**Sifting through crystals that contain zirconium for a given Young's modulus**

The search here runs through 10 crystals that contain zirconium, looking for a Young's modulus of 98.1 GPa within 10.0 GPa. Each candidate is calculated in turn with MACE-MPA-0, using MACE.

For every candidate, the volume per atom is known from previous calculations:

| candidate | structure | volume per atom (Å³) |
|---|---|---|
| ZrHfCO | R3m | 12.463 |
| Zr2Ti3N5 | C2/m | 10.746 |
| ZrTa5N6 | C2/m | 11.329 |
| ZrSnC2 | P3m1 | 16.224 |
| ZrHf5N6 | P-6m2 | 11.766 |
| ZrHfN2 | P4/mmm | 11.940 |
| ZrWS4 | I-4 | 26.643 |
| Zr5SnN8 | R-3m | 13.814 |
| Zr4CoAu | I422 | 20.045 |
| ZrGeO3 | cubic perovskite | 14.349 |

A useful pattern holds for crystals that contain zirconium in earlier results: a larger volume per atom mostly comes with a lower Young's modulus. A calculation for ZrTa5N6 opens the search and yields 220.0 GPa. Since the value is above the target, ZrSnC2 follows, its volume per atom of 16.224 Å³ being larger. It returns 115.5 GPa. Above the target, then. Next in line is Zr4CoAu, chosen for its larger volume per atom of 20.045 Å³, and it gives 68.0 GPa. After three runs, the search ends without a match. Judging by the results so far and the rule that steered the search, the crystal being sought should have a volume per atom between 16.224 Å³ and 20.045 Å³, yet none of the untried candidates falls in that range. The nearest result came from ZrSnC2, at 115.5 GPa.